Among 9 crystals that contain tungsten, which has a formation energy of −0.6235 eV/atom, within 0.0900 eV/atom? To find out, we calculated the formation energy of one candidate at a time with PBEsol in VASP. For all candidates, the mean atomic mass is already known. The values are given in the following table.

```
candidate             mean atomic mass (u)
Mg2ZnCdW4O16 (C2)                       51
WMoO6 (Pmma)                            47
IrW (P4/mmm)                           188
NbW2Si3Ge3 (I4mm)                       85
TiCo4Ir2W (Amm2)                       106
CuW (P4/mmm)                           124
VCo4W3P4 (Pm)                           80
PtWSi (half-Heusler)                   136
Ga3WMo2O12 (C2/m)                       43
```

In earlier results for crystals that contain tungsten, the mean atomic mass and the formation energy mostly rise together, so that a higher mean atomic mass goes with a higher formation energy. We use this to pick candidates. For the first candidate, PtWSi, the calculation yields a formation energy of 0.2705 eV/atom. Too high a value calls for a lower mean atomic mass. The next candidate is NbW2Si3Ge3, at 85 u, and it gives −0.2971 eV/atom. Fitting a straight line to the last two results gives a mean atomic mass of about 56 u for the target. The next candidate is Mg2ZnCdW4O16 (51 u), the nearest one remaining, which gives −2.2266 eV/atom. From the last two results, a straight line suggests a mean atomic mass of about 79 u. The nearest candidate still available is VCo4W3P4, with 80 u, and its result is −0.6499 eV/atom. This crystal therefore meets the requirement, and no further candidates need to be calculated.